This section searches 9 crystals of space group R-3c that contain oxygen for one whose effective electron mass is 0.29 mₑ, within 0.03 mₑ. Each candidate is calculated separately with r2SCAN in VASP. These calculations used structures relaxed in advance with PBEsol.

Values of minimum direct gap from earlier calculations are available for all candidates and are given below.

```
candidate  minimum direct gap (eV)
GaBO3                         4.98
Zn3AuSbO6                     0.37
AlInO3                        2.78
CaCO3                         5.80
YScO3                         4.44
AlBO3                         6.92
AlGaO3                        3.76
LaAlO3                        4.60
Ga2O3                         3.68
```

Among crystals of space group R-3c that contain oxygen, earlier calculations indicate that those with a larger minimum direct gap generally also have a larger effective electron mass, and the selection was made on this basis.

The first calculation, for CaCO3, yields an effective electron mass of 1.90 mₑ. Since the result is too high, Zn3AuSbO6 is chosen next for its smaller minimum direct gap of 0.37 eV. Its calculated value is 0.30 mₑ. The calculation for Zn3AuSbO6 gives 0.30 mₑ, within the tolerance of the target. In total, two runs were made.